## Tuning the density of ZrO (P-62m) by pressure

To establish the pressure at which the density of ZrO (P-62m) equaled 7.212 g/cm³ to within 0.030 g/cm³, a series of TPSS calculations was run in VASP. Only the settings 0, 5, 10, 15 and 20 GPa were available for the calculations.

The search began at 0 GPa, which gave 6.907 g/cm³. Because pressure raises the density and the last result was too low, the search proceeded to 10 GPa. This run gave 7.217 g/cm³. This met the target of 7.212 g/cm³ within the tolerance, completing the search after two runs. Interpolation between the runs indicated that exactly 7.212 g/cm³ would be reached at about 9.84 GPa.